A crystal with the target density among crystals that contain oxygen

This section describes how I searched 13 crystals that contain oxygen for a density of 6.45 g/cm³ (within 0.20 g/cm³), computing the density for each candidate in turn with SevenNet-0+D3(BJ) in SevenNet 0.13.0.

The mean atomic mass of each candidate is already known and is listed in the following table.

```
candidate    structure  mean atomic mass (u)
In2Cd3GeO8          Cm                  54.8
ZnGaTlO4           R3m                  57.6
Zr2N2O          I4/mmm                  45.3
ZnO           P4_2/mnm                  40.7
Ba2TaBiO6        Fm-3m                  76.1
La4GaAgO8         C2/m                  61.5
CuSnH12N2O6        P-1                  14.5
AlGaO3              Cc                  28.9
Lu2AsPO8         I-4m2                  48.7
Nb2O5             Pmmn                  38.0
MgCdSn2O6           R3                  47.0
TaNbO5              Pm                  50.6
CaHfTiPbO6          Pm                  57.0
```

For crystals that contain oxygen, earlier calculations show that the density mostly rises with the mean atomic mass: a higher mean atomic mass usually comes with a higher density. This guided my choice. The first candidate is La4GaAgO8, whose density comes out as 6.93 g/cm³. Since the result exceeds the target, the next candidate has a lower mean atomic mass. I took CaHfTiPbO6 (57.0 u) and obtained 7.14 g/cm³. Contrary to expectation, CaHfTiPbO6 ends up further from the target, a reminder that the mean atomic mass is not all that counts. I continued from this point. To bring the result down, I turned to TaNbO5, which has a lower mean atomic mass of 50.6 u. Its result is 5.94 g/cm³. From a linear estimate based on the last two results, the target corresponds to a mean atomic mass near 53.3 u. The closest remaining candidate is In2Cd3GeO8, with 54.8 u. Its result is 6.57 g/cm³. This crystal is therefore the one I was looking for.